Biaxial strain in the (0001) plane and the maximum atomic spin moment of NbV2MoS6 (R3)

Calculations with PBEsol in GPAW 26.7.0 are used to locate the biaxial strain in the (0001) plane at which the maximum atomic spin moment of NbV2MoS6 (R3) equals 0.528 μB to within 0.010 μB. Runs are available only at 0, +0.5, +1 and +1.5 %.

We begin at 0 % and obtain 0.422 μB.

The first result, obtained at the outermost setting, is under the target. All remaining settings therefore lie in one direction, and the next run, with +0.5 %, gives 0.524 μB. This meets the target of 0.528 μB within the allowed deviation. No further runs are needed.